The question is at which strain along [001] under uniaxial stress the uniaxial stress of Mg6ZnCdO8 (P4/mmm) reaches 1.7 GPa, within 0.4 GPa. I answer it with SevenNet-l3i5 calculations in SevenNet 0.13.0. Runs are available only at -2, -1, +1 and +2 %.

The first run, at -1 %, gives -2.0 GPa. It is known that more stretching needs more tensile stress. The value I have is too low, so I stepped to +1 % on the appropriate side and obtained 1.8 GPa.

That is close enough. The answer is +1 %, with 1.8 GPa, found in two runs. Exactly 1.7 GPa would need about +0.95 %, interpolated between the runs.